# Selecting among crystals of space group P4/mmm by Young's modulus

A Young's modulus of 58 GPa, to within 10 GPa, is sought among 13 crystals of space group P4/mmm. Each candidate in turn is calculated with r2SCAN in VASP 6.6.1. Values of the volume per atom for all candidates, obtained in earlier calculations, are collected in the table below.

```
candidate	volume per atom (Å³)
K2TaNbO6	12.9
Al4Ni3Ag	12.8
Zr2PC	15.9
ScMnS2	17.6
KLaZr2O6	14.1
HfTaB2	12.9
HgCdTe2	28.2
KLaSn2O6	13.4
MnFe	10.2
Ba6SiGeO2	30.9
ScAlN2	10.1
CaCdO2	13.5
CuSnPF	17.2
```

The choice is guided by earlier results for crystals of space group P4/mmm: within that group, those with a larger volume per atom mostly show a lower Young's modulus.

1. First, MnFe is calculated, giving a Young's modulus of 418 GPa.
2. Too high, so the search moves to a larger volume per atom. HgCdTe2, at 28.2 Å³, yields 58 GPa.

This is the crystal sought, as its value is close enough to 58 GPa.